### The maximum gap near the Fermi level of point defects in crystals that contain zinc and the search for a wanted value

This section searches 15 point defects in crystals that contain zinc for one with a maximum gap near the Fermi level of 0.83 eV, to within 0.09 eV. Candidates are calculated one at a time with PBE in VASP 6.6.1.

The following table collects the distance to the site's neighbours of every candidate, taken from earlier calculations.

| candidate | crystal structure | defect | mean distance to neighbours (Å) |
|---|---|---|---|
| Mg2ZnCd3Te6 | C222 | Ga-doped, cell of 24 atoms | 2.8273 |
| ZnSiN2 | P3m1 | Bi-doped, +1.2% biaxial strain in the (0001) plane, cell of 36 atoms | 2.1593 |
| ZnSiO3 | R32 | B-doped, cell of 40 atoms | 2.1080 |
| Li4Zn4AsP3 | P-43m | Sn-doped, cell of 48 atoms | 2.6306 |
| ZnCd2S3 | P3m1 | Ga-doped, cell of 24 atoms | 2.4844 |
| Zn3Cd2SeS4 | R3m | Br-doped, cell of 30 atoms | 2.7545 |
| ZnCd2SeS2 | Imm2 | 25% In | 2.6332 |
| Mg6ZnO7 | R-3m | 4.76% N | 2.1597 |
| Zn3Se2S | Imm2 | 10% Sb | 2.5842 |
| CdZnS2 | P-4m2 | 12.5% In | 2.5641 |
| Zn4Cd4Te7Se | Pm | 25% Al | 2.7102 |
| MgZnW2O8 | P2 | Nb-doped, cell of 24 atoms | 2.0289 |
| ZnS | P6_3mc | 25% Cl, +2.4% biaxial strain in the (0001) plane | 2.6774 |
| Mg2Zn3O5 | R3m | Cl-doped, cell of 30 atoms | 2.4612 |
| Mg5Zn2O7 | I4/mmm | 20% Ga | 2.2221 |

Among point defects in crystals that contain zinc, earlier results show that those with a larger distance to the site's neighbours mostly have a smaller maximum gap near the Fermi level. This trend guided the choice of candidates.

The search begins with CdZnS2 with 12.5% In, for which the calculation gives 1.20 eV. As this is above the target, the next candidate is ZnS with 25% Cl, whose distance to the site's neighbours of 2.6774 Å is larger. Its calculation yields 0.87 eV. Since this lies within the tolerance, the crystal in question is the one sought, and the search stops after two runs.